# Screening films that contain indium for a wanted surface energy

The task is to pick, from 12 films that contain indium, a crystal whose surface energy is 1.19 J/m², within 0.04 J/m². The surface energy is computed with SevenNet-l3i5 in SevenNet, one candidate after another. The mean nearest-neighbour distance values below come from earlier calculations, one for each candidate.

```
candidate          crystal structure    film  mean nearest-neighbour distance (Å)
GaInAs2(11-20)                  P3m1  10.5 Å                               2.5221
GaInO3(001)                     C2/m  17.7 Å                               1.9162
LaInPd2(10-10)              P6_3/mmc  12.0 Å                               2.8095
InAgO2(10-10)                   R-3m   3.9 Å                               2.0448
In2Ni3Bi2(001)                  C2/m  15.6 Å                               2.6229
Ga2InSb2As(11-20)               P3m1   4.4 Å                               2.5797
InGaZnO4(11-20)                  R3m   8.3 Å                               1.9681
LiInSi2O6(001)                  C2/c  10.1 Å                               1.6993
InAlN2(11-20)                   P3m1  10.0 Å                               1.9370
YScInN3(11-20)                  P3m1   8.4 Å                               2.1985
In2SbP(11-20)                   R-3m   6.0 Å                               2.7333
In3Pd2(0001)                   P-3m1   5.6 Å                               2.8128
```

Among films that contain indium, the earlier results show a trend: a larger mean nearest-neighbour distance mostly comes with a lower surface energy. This tells us where to look.

First up is In2Ni3Bi2(001), and its surface energy is 0.54 J/m².

This is too low. Going to a smaller mean nearest-neighbour distance leads to InAgO2(10-10), at 2.0448 Å, which gives 1.14 J/m².

From a straight line through the two most recent results, the target should sit at a mean nearest-neighbour distance of about 1.9966 Å. The best match left is InGaZnO4(11-20) at 1.9681 Å, giving 0.96 J/m².

InGaZnO4(11-20) does not follow the rule of thumb: its result is further from the target. So other factors besides the mean nearest-neighbour distance play a role. Since the result is too low, I moved to a crystal with a smaller mean nearest-neighbour distance, namely LiInSi2O6(001) (1.6993 Å), which gives 1.16 J/m².

With 1.16 J/m², LiInSi2O6(001) is within tolerance, and the search stops after four runs.